The aim is to find the biaxial strain in the (001) plane at which the mean nearest-neighbour distance of YCu4Au (F-43m) reaches 2.6103 Å, to within 0.0020 Å. This is answered with SevenNet-l3i5 calculations in SevenNet. The set of permitted settings is limited to 0, +1.5, +3 and +4.5 %, and any run must use one of these.

Run one is made at 0 % and gives 2.6569 Å. The first run was made at one end of the range of settings, and its value came out too high. Only settings on one side of it therefore remain, so +1.5 % was run next, giving 2.6385 Å. Fitting a straight line to the last two results puts the target at roughly +3.8 %. The closest setting that can be used is +4.5 %, and it gives 2.6109 Å. That lies within tolerance of the target of 2.6103 Å, and the search stops after three runs.

The table below gives each of the runs described above, in the order in which they were completed.

```
strain (%)  mean nearest-neighbour distance (Å)
0                                        2.6569
1.5                                      2.6385
4.5                                      2.6109
```